We are looking for an effective electron mass of 0.796 mₑ, within 0.020 mₑ, among 8 crystals that contain oxygen. The effective electron mass is calculated for one crystal at a time, with WC in Elk 10.4.9. All crystal structures were first relaxed with r2SCAN, and the calculations were then done on those structures. Earlier calculations give the band gap for each candidate, as listed here.

```
candidate         structure  band gap (eV)
HfO2               fluorite           3.70
SrTiO3     cubic perovskite           1.81
Sr3PbO4               Pm-3m           1.52
BaTiO3     cubic perovskite           1.76
SnPbO3     cubic perovskite           1.34
ZrO2               fluorite           3.30
PbZrO3     cubic perovskite           2.30
AlInO3                  R-3           2.59
```

Among crystals that contain oxygen, a larger band gap has mostly gone with a larger effective electron mass in earlier results, which tells us where to look. First up is BaTiO3, with a result of 0.584 mₑ. Since the result is too low, AlInO3 comes next. Its band gap of 2.59 eV is larger. The calculation gives 0.272 mₑ. Contrary to what we expected, AlInO3 is further from the target. Clearly, more than the band gap matters. Being below the target, the result points to a larger band gap. For HfO2 (band gap 3.70 eV), the calculation gave 0.799 mₑ. This crystal fits the target, and the search is done.